For CaF2 (fluorite), the question is which shear strain between [001] and [110] gives a mean nearest-neighbour distance of 2.330 Å, within 0.001 Å. Calculations with PBEsol, run in the unnamed plane-wave code, are used to answer it. For this question, results exist at 0, +1.12, +2.25 and +3.38 % only.

The first run, at 0 %, gives 2.347 Å. The search began at one boundary of the settings, where the value proved too high. Moving to the only side left, it tries +2.25 % and finds 2.329 Å.

The value is within the tolerance, which completes the search after two runs. Exactly 2.330 Å would lie at about +2.13 %, according to an interpolation between the runs.